# The electron affinity of SnSiO4 (Pmn2_1) as we varied the thickness of a film with (100) faces

We used VASP with TPSS to work out which thickness of a film with (100) faces gave SnSiO4 (Pmn2_1) an electron affinity of 5.990 eV, allowing 0.050 eV either way. The structures we used had already been relaxed with PBEsol, a different method from the one used here. Only the settings 4.4, 5.9, 7.4 and 8.9 Å are admissible for the calculations.

At 7.4 Å, the starting point, the calculation gave 5.703 eV. Since the result was too low and one run said nothing about the direction, the next run went at 5.9 Å. It came out at 5.962 eV. That fell inside the tolerance, and we were done after two runs.